Determination of the share of In replaced by Al that gives In4Sb2AsP (Pm) the required mean nearest-neighbour distance

The aim is to find the share of In replaced by Al at which the mean nearest-neighbour distance of In4Sb2AsP (Pm) reaches 2.5316 Å, within 0.0090 Å. This is determined by calculations with PBE+D3 in CP2K 2026.2. Calculations are available only at the following settings: 0, 37.5, 62.5, 87.5 and 100 %.

The first run, at 87.5 %, gives 2.4987 Å. The value falls short of the target, but one run alone does not indicate the direction of change. A second calculation at 100 % gives 2.4853 Å.

From the last two points, a linear estimate puts the target at roughly 57 %. Using 62.5 %, the nearest available setting, the calculation gives 2.5341 Å. This is sufficiently close to 2.5316 Å, and the search concludes at this point.